## Adjusting the biaxial strain in the (11-20) plane to set the Fermi velocity of MnB2 (P6/mmm)

The question here is which biaxial strain in the (11-20) plane brings the Fermi velocity of MnB2 (P6/mmm) to 5.04 ×10⁵ m/s within 0.02 ×10⁵ m/s, and we address it with PBE in FLEUR MaX-R8.1. Only the settings -3.6, -2.4, -1.2 and 0 % were available for the calculations, and any answer must be drawn from them.

The search opens with a run at -3.6 %, which gives 5.11 ×10⁵ m/s. With the first run at a limit of the range and its value too high, the search could move in one direction only. It turned next to -2.4 %, and the result was 5.04 ×10⁵ m/s. The value is therefore acceptable, and the search concludes after two runs in total.